The aim is a density of states near the Fermi level of 0.34 states/eV per atom for LiZn (CsCl type), within 0.01 states/eV per atom, and the setting to vary is the thickness of a film with (110) faces. Each run is a PBEsol calculation in VASP. Keep in mind that the only settings I am able to compute are 4.3, 8.6, 12.9 and 17.2 Å.

My first calculation is at 12.9 Å. It gives 0.40 states/eV per atom. The value is too high. With only one run I cannot yet tell in which direction to move, so I make a second run at 4.3 Å, which gives 0.57 states/eV per atom. The value moved the wrong way. I try 17.2 Å, on the opposite side, and obtain 0.34 states/eV per atom. The result lies within the tolerance of the target, so I am done after three runs.